Finding the pressure at which LaS (rock salt) reaches a target lattice parameter a

Question: at which pressure does the lattice parameter a of LaS (rock salt) reach 5.812 Å, within 0.003 Å? Calculations with PBE in VASP answer it. Runs are possible only at 0, 1, 2 and 3 GPa.

At 1 GPa, the first result is 5.854 Å. Because pressure usually shortens the lattice parameters, a value that is too high calls for a step toward 2 GPa. That run yields 5.832 Å. The linear estimate from the last two runs is about 2.9 GPa. We run at 3 GPa, the closest available setting, and get 5.811 Å. That is within the tolerance. The search ends after three runs.

Here are the runs, listed in the order in which they were carried out.

| pressure (GPa) | a (Å) |
|---|---|
| 1 | 5.854 |
| 2 | 5.832 |
| 3 | 5.811 |